Our goal: tune the biaxial strain in the (001) plane until the mean nearest-neighbour distance of TiO2 (Fd-3m) comes to 1.8305 Å, to within 0.0006 Å. Each run is an LAK calculation done in VASP 6.6.1. Keep in mind that runs are possible only at -2.4, -1.2, 0, +1.2 and +2.4 %, and at no other setting.

We begin at +1.2 %, which gives 1.8275 Å. The result is too low. It helps to recall that stretching a crystal usually moves its atoms apart. Following that, we try +2.4 %, which gives 1.8307 Å. Close enough, so no further runs are needed. For the record, an interpolation between runs puts exactly 1.8305 Å at roughly +2.33 %.